## Selecting, from crystals of space group P31m that contain tin, a crystal of given volume per atom

The question considered here is which of 11 crystals of space group P31m that contain tin reaches a volume per atom of 15.67 Å³ to within 0.40 Å³. Calculations in VASP with PBE address it, candidate by candidate.

The following table lists the known mean atomic mass of each candidate.

| candidate | mean atomic mass (u) |
|---|---|
| HfSn5C6 | 70.3 |
| NiAg9Sn3 | 106.6 |
| Mg3Si2SnN6 | 27.7 |
| V17Au3Sn6 | 83.4 |
| Ge6Sn3Te3SeS5 | 78.6 |
| GeSn6C5 | 70.4 |
| Mn17Ag3Sn3Sb3 | 76.1 |
| Li17Ni3Sn6 | 38.7 |
| Mg3SiSn2N6 | 35.2 |
| Si5Sn | 43.2 |
| Si5SnC6 | 27.6 |

For crystals of space group P31m that contain tin, previous results suggest that the mean atomic mass and the volume per atom tend to rise together: those with a higher mean atomic mass mostly have a larger volume per atom. This serves as a guide in the present search.

For NiAg9Sn3, the first crystal considered, the volume per atom comes out as 18.92 Å³. The result is above the target, which points to a crystal with a lower mean atomic mass. For V17Au3Sn6, with a mean atomic mass of 83.4 u, the value obtained is 15.94 Å³. This crystal is therefore the one that was sought, and the search ends after two runs.